For GaAlAs2 (P-4m2), we searched for the share of As replaced by P at which the mean nearest-neighbour distance equals 2.414 Å to within 0.005 Å, using PW91 as implemented in GPAW 26.7.0. The setting can take only the values 0, 25, 50, 75 and 100 %, and no other values were available for the calculations.

At 0 %, the first calculation yields 2.483 Å. Because the first run was made at an extreme setting and its value came out too high, the search can move in one direction only. With 50 %, the result is 2.414 Å. The result falls within the tolerance, which completes the search after two runs.